The task is to find, among 13 crystals that contain carbon, one with a maximum zone-centre phonon frequency without LO shift of 855 cm⁻¹ to within 40 cm⁻¹. I run PBEsol in VASP for one candidate after another.

For each candidate, the mean nearest-neighbour distance from earlier calculations is:

| candidate | mean nearest-neighbour distance (Å) |
|---|---|
| Si7SnC8 (F-43m) | 1.9018 |
| LaNbC2 (P4/mmm) | 2.4301 |
| NbMoC2 (P4/mmm) | 2.1945 |
| ZrTaC2 (P4/mmm) | 2.2647 |
| Nb2VCN2 (P-6m2) | 2.1505 |
| ZrHf2CN2 (I4mm) | 2.2576 |
| Hf3TaC4 (Pm-3m) | 2.2789 |
| NiSnC (half-Heusler) | 2.3834 |
| TiMo3CN3 (P3m1) | 2.1450 |
| KAsCO (R3m) | 1.7618 |
| BeAl2C2 (P-3m1) | 2.0219 |
| MoC (WC type) | 2.1819 |
| LuC2 (I4/mmm) | 1.6543 |

In earlier results for crystals that contain carbon, the maximum zone-centre phonon frequency without LO shift mostly went down when the mean nearest-neighbour distance went up. This guides the search.

My first run is for TiMo3CN3, and the result is 696 cm⁻¹. That is too low, so I take a crystal with a smaller mean nearest-neighbour distance next: Si7SnC8, whose mean nearest-neighbour distance is 1.9018 Å. It gives 830 cm⁻¹. Si7SnC8 meets the target with 830 cm⁻¹, after two runs.